The workflow varies the strain along [1-100] under uniaxial stress for In2Se3 (P-3m1). It stops when the calculated volume per atom is within 0.02 Å³ of 25.95 Å³. All runs use r2SCAN+D3(BJ) in the unnamed code. The available settings are limited to -1, 0, +1 and +2 %.

The first run is at 0 %. It gives 25.86 Å³.

The value so far is too low. Since stretching a crystal usually gives it more volume, the next setting is taken from the side this points to. That setting is +1 %. It gives 25.96 Å³. This value lies within the tolerance. The search is complete after two runs.